To find a crystal with a maximum zone-centre phonon frequency without LO shift of 702.23 cm⁻¹, within 20.00 cm⁻¹, candidates from a set of 12 crystals of three elements are calculated one by one. The calculations use PET-OMAD-S in UPET.

Earlier calculations give the mean nearest-neighbour distance for every candidate, as shown in the following table.

```
candidate	mean nearest-neighbour distance (Å)
TiMo2N3 (P2/m)	2.10
Ta2VN3 (P-6m2)	2.15
TaNb5C6 (P-6m2)	2.25
Ta5NbC3 (P31m)	2.18
Pb4CCl4 (I4/mmm)	2.79
TaNbMo2 (Heusler)	2.77
ZnHgSe2 (P-4m2)	2.50
In4As3P (I-42m)	2.59
ZrNbC2 (R-3m)	2.26
Ga2SbP (P-4m2)	2.46
BeHgS2 (P4/mmm)	2.55
Ti4Al3Si (Cmmm)	2.75
```

Among crystals of three elements, earlier results suggest that the maximum zone-centre phonon frequency without LO shift mostly falls as the mean nearest-neighbour distance rises. The search uses this to choose the next candidate.

The first candidate is In4As3P, and its maximum zone-centre phonon frequency without LO shift comes out as 304.14 cm⁻¹. Too low, so the next choice is TiMo2N3, whose mean nearest-neighbour distance is smaller (2.10 Å). The result is 696.43 cm⁻¹. It matches the target of 702.23 cm⁻¹, so the search ends here.